# Dependence of the lattice parameter a of LaScTe3 (P3m1) on share of Sc replaced by Ga

This experiment determines, with PBE+D3(BJ) in VASP, the share of Sc replaced by Ga at which LaScTe3 (P3m1) has a lattice parameter a within 0.008 Å of 4.465 Å. The protocol allows calculations at 0, 33.3, 66.7 and 100 % and at no intermediate or further settings.

First setting: 100 %. Result: 4.404 Å. Since the result at the extreme setting was already too low, the search continues on the one remaining side with 33.3 %, which gives 4.530 Å.

Estimate (straight line through the last two runs): about 68 %. Next run at 66.7 %, nearest available. Result: 4.467 Å. This is within the tolerance, and the search ends.

The runs described above are listed below in the order in which they were carried out.

| share replaced (%) | a (Å) |
|---|---|
| 100 | 4.404 |
| 33.3 | 4.530 |
| 66.7 | 4.467 |